For MoSi3C4 (Cm), a volume per atom of 10.94 Å³ is wanted, within 0.01 Å³. The strain along [001] under uniaxial stress that gives it is found from MACE-MPA-0 calculations in MACE. Calculations can be carried out at -3, -2, -1 and 0 %, and at no other settings.

First, −3 % is tried. It gives 10.89 Å³.
−2 % is chosen next. The reason is that the current value is too low and stretching a crystal usually gives it more volume. The run at −2 % gives 10.94 Å³.
With this, the tolerance is met after two runs. No further runs are made.